This search goes through 10 crystals that contain selenium until one reaches a volume per atom of 17.777 Å³ within 0.500 Å³. Calculations use PET-OMat-S+D3(BJ) in UPET 0.3.1, one candidate at a time.

For all candidates, the mean atomic mass is known in advance:

```
candidate,mean atomic mass (u)
W2Te3Se (P-3m1),138.2
HgPbSe2 (P3m1),141.4
InAgSeS (I2_12_12_1),83.4
YAgTeSe (R3m),100.8
Bi2Sb4Te7Se2 (C2/m),130.4
Mo2SeS3 (C2/m),61.2
Ga4Se3S (R3m),68.5
WMo2Se2S4 (Cm),73.5
Cd3HgSe4 (Pm),106.7
MgCd2Te2Se (P3m1),97.2
```

Previous results for crystals that contain selenium show mean atomic mass and volume per atom rising together in most cases, with a higher mean atomic mass usually paired with a larger volume per atom. This guides the selection. For HgPbSe2, the first candidate, the calculated volume per atom is 31.878 Å³. Above the target, so the search turns to a lower mean atomic mass. Mo2SeS3, at 61.2 u, yields 18.084 Å³. With this result, the sought crystal is found and the search is complete.